### Following the mean nearest-neighbour distance of ScInO3 (P6_3/mmc) as the biaxial strain in the (0001) plane changes, up to the target value

Here the task is to find which biaxial strain in the (0001) plane gives ScInO3 (P6_3/mmc) a mean nearest-neighbour distance of 2.078 Å, within 0.001 Å, and PBEsol calculations in SIESTA do the work. We're limited here, because the only settings available for a run are -0.75, 0, +0.75 and +1.5 %.

Beginning at 0 %, the result is 2.084 Å.

What we have so far is too high. Physics helps here: stretching a crystal usually moves its atoms apart. Following that, the next setting is −0.75 %, and it gives 2.078 Å.

That is close enough, and with two runs made the search is finished.